**Finding the biaxial strain in the (001) plane at which LaLuAl2O6 (I-42m) reaches a target volume per atom**

The goal is a volume per atom of 10.514 Å³ for LaLuAl2O6 (I-42m), within 0.020 Å³, by adjusting the biaxial strain in the (001) plane. The runs below were done with r2SCAN in VASP. Only the following settings can be run: 0, +1, +2 and +3 %.

At 0 % the result is 10.393 Å³. The value so far is too low. Since stretching a crystal usually gives it more volume, the next setting to try is +2 %, which gives 10.661 Å³.

Fitting a straight line to the last two runs gives roughly +0.9 %. Taking the nearest available setting, +1 %, the result is 10.525 Å³. This result is close enough to 10.514 Å³, and the search ends after three runs.